We are looking for a crystal among 11 crystals that contain iodine whose bulk modulus is 141.8 GPa, to within 3.0 GPa. Each candidate is calculated with PET-OMat-S in UPET, one after the other. Previous calculations supply the formation energy of each candidate. They are summarised in the following table.

| candidate | structure | formation energy (eV/atom) |
|---|---|---|
| BaPI | Cc | -0.77 |
| Ni2AsI | P-6m2 | -0.02 |
| K4SrSe2I2 | P4/mmm | -1.32 |
| Ca2MgCdI2N2 | Cmm2 | -0.72 |
| NiAgPI | R3m | 0.08 |
| K3BaSe2I | P4/mmm | -1.36 |
| KPtS6I | P-31c | 0.08 |
| CsSnI2Cl | Pmmm | -1.22 |
| Ni8PI | P-4 | 0.09 |
| Y3Si2I | P-3m1 | -0.85 |
| Cd4P6ICl | C2 | -0.33 |

Among crystals that contain iodine, a higher formation energy has mostly gone together with a higher bulk modulus in earlier results. That trend helps decide which candidate to try next. Our first calculation was for Y3Si2I. Its bulk modulus is 42.4 GPa. That is too low, so the next candidate should have a higher formation energy. We chose Ni8PI, whose formation energy is 0.09 eV/atom, and it gives 143.8 GPa. This crystal meets the target within the tolerance, so no further candidates were needed after two runs.